Runs at different values of the share of Ni replaced by Al were performed with PBEsol in Quantum ESPRESSO 7.5 in order to bring the density of states near the Fermi level of Ni2Pt (P-3m1) to 1.15 states/eV per atom, within 0.01 states/eV per atom. Runs can be carried out at 0, 5.56, 12.5 and 25 % and at no other settings.

The search is started at 12.5 %, which yields 1.19 states/eV per atom. As the value is too high and one run gives no indication of the direction to take, the calculation is repeated at 0 %, yielding 1.42 states/eV per atom. As the previous change increased the deviation from the target, the next run is carried out at 25 % on the opposite side and gives 1.12 states/eV per atom. Between the neighbouring settings 12.5 % and 25 %, the calculated values enclose the target of 1.15 states/eV per atom, yet neither is close enough to it. Of the two, 25 % is closer, giving 1.12 states/eV per atom. The target is estimated by linear interpolation to be reached near 19.6 %.